Worked example: searching crystals of space group P-4m2 that contain nitrogen for a target band gap

Here is a search problem. Which of these 10 crystals of space group P-4m2 that contain nitrogen has a band gap of 4.5 eV to within 0.1 eV? We answer it with ABINIT 10.8.3 at the G0W0@PBE level, one candidate after another. Keep in mind that the geometries come from an earlier relaxation with PBEsol. We already know the mean atomic mass of every candidate, as listed below.

<table>
<tr><th>candidate</th><th>mean atomic mass (u)</th></tr>
<tr><td>InAlN2</td><td>42.5</td></tr>
<tr><td>CsLiSnN2</td><td>57.3</td></tr>
<tr><td>KTiCuN2</td><td>35.7</td></tr>
<tr><td>AlBN2</td><td>16.5</td></tr>
<tr><td>GaAlN2</td><td>31.2</td></tr>
<tr><td>ScAlN2</td><td>25.0</td></tr>
<tr><td>RbTiCuN2</td><td>45.0</td></tr>
<tr><td>GaInN2</td><td>53.1</td></tr>
<tr><td>YGaN2</td><td>46.7</td></tr>
<tr><td>YAlN2</td><td>36.0</td></tr>
</table>

To choose the next candidate, we use a trend from earlier results for crystals of space group P-4m2 that contain nitrogen: where the mean atomic mass is higher, the band gap is mostly smaller.

Starting with RbTiCuN2, we get 1.0 eV. Being below the target, the result points to a lower mean atomic mass. For AlBN2 (mean atomic mass 16.5 u), the calculation gave 4.5 eV. This crystal fits the target, and the search is done.